Using PBE in VASP, we searched among 9 crystals that contain aluminium for one whose maximum zone-centre phonon frequency without LO shift is 610.4 cm⁻¹, allowing a deviation of 20.0 cm⁻¹, and calculated the candidates one by one.

The mean atomic mass of every candidate is already known and is listed in the table below.

```json
[
  {"candidate": "TiAl2Mo (P4/mmm)", "mean atomic mass (u)": 49.4},
  {"candidate": "MgAl2O4 (Imma)", "mean atomic mass (u)": 20.3},
  {"candidate": "Al2Ga3As5 (I-4m2)", "mean atomic mass (u)": 63.8},
  {"candidate": "La2ScAlO6 (R-3)", "mean atomic mass (u)": 44.6},
  {"candidate": "Al2Pt (I4/mmm)", "mean atomic mass (u)": 83.0},
  {"candidate": "Al2Ga3InN6 (P-4m2)", "mean atomic mass (u)": 38.5},
  {"candidate": "Li2AlGaO4 (C2/m)", "mean atomic mass (u)": 21.8},
  {"candidate": "AlIn3SbP3 (Amm2)", "mean atomic mass (u)": 73.3},
  {"candidate": "Al2Sn (antifluorite)", "mean atomic mass (u)": 57.6}
]
```

The selection was guided by the trend seen earlier for crystals that contain aluminium, in which a higher mean atomic mass mostly comes with a lower maximum zone-centre phonon frequency without LO shift.

For TiAl2Mo, the first candidate, the maximum zone-centre phonon frequency without LO shift turned out to be 311.3 cm⁻¹. Since the value lay below the target, the next candidate was MgAl2O4, which has a lower mean atomic mass of 20.3 u, and its calculation returned 736.7 cm⁻¹. Drawing a straight line through the two most recent results points to a mean atomic mass of roughly 28.9 u. Among the candidates left, Li2AlGaO4 lies closest, at 21.8 u, and its calculation returned 620.0 cm⁻¹. With this result the sought crystal had been found, and no further candidates were examined.